The pressure is varied until the calculated electron mean free path at 300 K of Ir (fcc) comes within 0.1 nm of 9.6 nm. All runs use r2SCAN in the unnamed code. Results may be obtained at 0, 2.5, 5 and 10 GPa, but not at intermediate or other settings.

At 2.5 GPa, the first run yields 8.8 nm.

With the value too low and the trend unknown, the next run is placed at 10 GPa, giving 9.6 nm. As this is within the tolerance of the target value, no further runs were made. The search required two runs.